Adjusting shear strain between [1-100] and [0001] to reach a target mean nearest-neighbour distance in TaNbN2 (P-3m1)

Using PBEsol in VASP, runs on TaNbN2 (P-3m1) are made at several values of shear strain between [1-100] and [0001] until the mean nearest-neighbour distance comes to 2.1791 Å, within 0.0009 Å. No settings other than 0, +0.75, +1.5 and +2.25 % could be computed in this series.

Starting at +0.75 %, the calculation yielded 2.1852 Å.

As the value is too high and the direction is not yet known, a second point was calculated at +1.5 %. The result was 2.1793 Å.

The result agrees with the target of 2.1791 Å within the tolerance, so no further runs are needed. The search took two runs.